We searched for the biaxial strain in the (001) plane that brings the mean nearest-neighbour distance of Nb3Au2 (I4/mmm) to 2.8291 Å within 0.0010 Å, using PBEsol in Quantum ESPRESSO 7.5. We can run at -1, -0.5, 0, +0.5 and +1 % and at no other setting.

A first calculation at 0 % yields 2.8232 Å. Because stretching a crystal usually moves its atoms apart, a result that is too low points to +0.5 %. That run gives 2.8295 Å. After two runs, +0.5 % gives 2.8295 Å, which meets the target. Exactly 2.8291 Å would follow at roughly +0.468 %, interpolated between runs.